This search looks for the pressure that gives ZnO (wurtzite) a minimum optical phonon frequency of 89.6 cm⁻¹, with a tolerance of 0.7 cm⁻¹. All runs use PBEsol in VASP 6.6.1. Runs are available only at 0, 2, 4 and 8 GPa.

Starting at 0 GPa gives a value of 94.8 cm⁻¹.

The starting setting lay at the limit of the range, and its value exceeded the target. All remaining candidates lay on one side of it. 2 GPa was tried next and gave 92.5 cm⁻¹.

By a straight line through the two latest values, the target lies at about 4.5 GPa. At 4 GPa, the nearest setting, the result is 89.3 cm⁻¹.

This is within the tolerance. The search ends after three runs.

The complete sequence of runs is given in the following table.

| pressure (GPa) | min. optical phonon at Γ (cm⁻¹) |
|---|---|
| 0 | 94.8 |
| 2 | 92.5 |
| 4 | 89.3 |